For CeO2 (fluorite), we want a mean nearest-neighbour distance of 2.3060 Å (within 0.0020 Å) and ask which pressure gives it. Calculations with LDA in GPAW were used to find out. Our choice was restricted to the settings we could actually run, which were 0, 2.5, 5 and 10 GPa.

We started at 2.5 GPa and got 2.3142 Å. Since pressure usually brings the atoms closer together and our value was too high, it made sense to try 5 GPa next. That run gave 2.3056 Å. This meets the target of 2.3060 Å within the tolerance, which ends the search. To hit 2.3060 Å exactly, interpolation between the runs suggests a setting of about 4.88 GPa.